The task is to find, among 8 crystals that contain molybdenum, a crystal with a Young's modulus of 88.7 GPa, to within 0.9 GPa, calculating one candidate at a time with rVV10 in the unnamed plane-wave code.

The earlier calculations give us the mean nearest-neighbour distance of every candidate, as the table shows:

| candidate | mean nearest-neighbour distance (Å) |
|---|---|
| TaMoS4 (P-6m2) | 2.468 |
| Mo4Te5S3 (P3m1) | 2.612 |
| MoS2 (P6_3/mmc) | 2.435 |
| TiMo3Se8 (P-6m2) | 2.575 |
| MoTe2 (CdI2 type) | 2.780 |
| MoTe2 (P6_3/mmc) | 2.765 |
| WMoO6 (P2_1/m) | 1.791 |
| MoSe2 (P6_3/mmc) | 2.569 |

So, going by earlier results for crystals that contain molybdenum, a larger mean nearest-neighbour distance mostly means a lower Young's modulus, and that is how the candidate is chosen.

We start with TaMoS4, and its Young's modulus comes out as 75.9 GPa. Since that is too low, MoS2, with a smaller mean nearest-neighbour distance of 2.435 Å, is next. Result: 88.7 GPa. This is the one we wanted, and the search ends after two runs.